# Looking through crystals that contain nitrogen for a set band gap

Which of 13 crystals that contain nitrogen has a band gap of 3.335 eV, within 0.100 eV? The band gap is calculated with LDA in CP2K 2026.2, one candidate at a time. The geometries used here were relaxed in advance with r2SCAN.

Before any calculation, the mean atomic mass of every candidate is at hand:

| candidate | mean atomic mass (u) |
|---|---|
| Ti4Al2CN (P-3m1) | 33.9 |
| Y3Sc2InN6 (P2/m) | 46.3 |
| Zr3Si3N8 (R3) | 33.6 |
| ZnMoN2 (P6_3/mmc) | 47.3 |
| GaInAsN (R3m) | 68.4 |
| InN (wurtzite) | 64.4 |
| YSc4N5 (I4/m) | 33.9 |
| YSc2AlN4 (Cm) | 32.7 |
| Al3Ga3PN5 (P3m1) | 32.6 |
| ZrVN2 (P3m1) | 42.5 |
| AlGa2BN4 (Pm) | 29.2 |
| Al5Ga3N8 (Pm) | 28.5 |
| YSc2GaN4 (Cmmm) | 38.1 |

The choice of candidates draws on a trend seen in crystals that contain nitrogen. There, a higher mean atomic mass mostly goes with a smaller band gap. The first calculation is for Zr3Si3N8. It yields 2.334 eV. That is too low, so the next candidate should have a lower mean atomic mass. The choice is Al5Ga3N8, whose mean atomic mass is 28.5 u. It gives 3.270 eV. It lies within the tolerance, so this is the crystal that was sought. The search took two runs.